The goal is a band gap of 0.975 eV, within 0.100 eV, among 10 crystals that contain oxygen. The candidates are calculated one by one with PBEsol in VASP.

Below is the formation energy of every candidate as obtained in earlier calculations.

```
candidate   structure  formation energy (eV/atom)
ZrSiO4         P2_1/c                     -3.0277
Sn2SO5           C2/m                     -1.4385
La3LuO6          P3m1                     -3.4992
SrLaAgTeO6      F-43m                     -1.8709
SrCuPbO4         I4mm                     -1.3863
HgGeO3           C2/m                     -1.0876
TaNbGa2O8       I-42d                     -2.4223
GaInBi2O6       P-3m1                     -1.1319
La2NiSnO6      P4/mmm                     -2.3512
Mg3ZnSO3         Amm2                     -1.9708
```

For crystals that contain oxygen, earlier results suggest that the formation energy and the band gap mostly move in opposite directions, so those with a higher formation energy tend to have a smaller band gap. This guides the choice.

For TaNbGa2O8, the first candidate, the calculation yields 2.091 eV.

The target lies below this value. The next crystal should have a higher formation energy, and SrLaAgTeO6, at -1.8709 eV/atom, is chosen. Its result is 0.000 eV.

A straight line through the last two results puts the target at a formation energy of about -2.1280 eV/atom. Of the remaining candidates, Mg3ZnSO3 comes nearest with -1.9708 eV/atom, and it gives 1.122 eV.

The search is closed without a match. In the course of three runs, the computed results and the search rule together indicated that the crystal we want should have a formation energy between -1.9708 eV/atom and -1.8709 eV/atom, yet none of the candidates still left to try has a formation energy in that span. The closest we came was with Mg3ZnSO3, at 1.122 eV.